To find the biaxial strain in the (0001) plane for which the band gap of Zn6Cd2SeS7 (P3m1) is 1.184 eV (within 0.007 eV), I ran a series of PBEsol calculations in Quantum ESPRESSO. Only -1.6, 0, +0.8 and +1.6 % can be used as settings.

Starting at 0 %, I obtain 1.263 eV. Because the result is too high and a single point gives no direction, the next run was at −1.6 %. It yields 1.183 eV. This is within the tolerance of the target, so I stopped the search here. By interpolation between the runs, the value of exactly 1.184 eV corresponds to roughly −1.580 %.